Calculations with PBE, performed in CP2K for one candidate at a time, are used to find which of 10 crystals that contain silicon has an effective electron mass of 0.598 mₑ to within 0.010 mₑ. All structures were first relaxed using r2SCAN, and the present calculations were performed on these relaxed structures. For each candidate, the band gap is available from earlier calculations. The values are as follows.

| candidate | band gap (eV) |
|---|---|
| RbAlSiO4 (P6_3) | 4.8 |
| Y2SiSnO7 (Cm) | 3.9 |
| Zn4SiSnO8 (I-4) | 1.9 |
| Hf2SiGeO8 (Imm2) | 2.5 |
| HfSi2GeO8 (P3m1) | 4.1 |
| ZrSiGe2O6 (Amm2) | 2.7 |
| Ba2SrSi6N2O12 (P3) | 4.7 |
| SnSiO3 (P2/c) | 2.5 |
| In2SiGeO7 (Cm) | 2.5 |
| SiO2 (Fd-3m) | 5.4 |

Since earlier results for crystals that contain silicon show a larger effective electron mass mostly where the band gap is larger, the candidates are chosen with this in view. The first calculation, for Zn4SiSnO8, gives 0.267 mₑ. As the result falls short of the target, the next candidate should have a larger band gap. SiO2, at 5.4 eV, is chosen and yields 0.595 mₑ. Accordingly, this is the crystal sought, and the search is concluded.